We have 12 crystals of space group Imm2 and want one with a minimum direct gap of 0.378 eV, give or take 0.060 eV. Each candidate gets its own LDA calculation in GPAW. Before these calculations, r2SCAN relaxes the crystal structures. We already know the mean atomic mass for all candidates. Here are the values.

| candidate | mean atomic mass (u) |
|---|---|
| Zn2BeSe2S | 55.0 |
| AlGaInAs3 | 72.7 |
| Mg2Zn3O5 | 32.5 |
| Ga2BAs2P | 55.2 |
| Sc2GeTe3Se | 89.2 |
| Sc3AlInN5 | 34.7 |
| ZnCd2SeS2 | 72.2 |
| Ga2InAs2P | 72.5 |
| ZnCd2Te3 | 112.2 |
| LaAl2BiO6 | 49.8 |
| Sc2GeTe2Se2 | 82.2 |
| Ga2S3 | 47.1 |

For crystals of space group Imm2, earlier results link the two properties in opposite directions: where the mean atomic mass is higher, the minimum direct gap is mostly smaller. That pattern steers the search.

First up is Sc2GeTe3Se, yielding 0.257 eV. The result falls short. The next candidate, Sc2GeTe2Se2, has a lower mean atomic mass of 82.2 u and yields 0.356 eV. This is the crystal the search is after, found after two runs.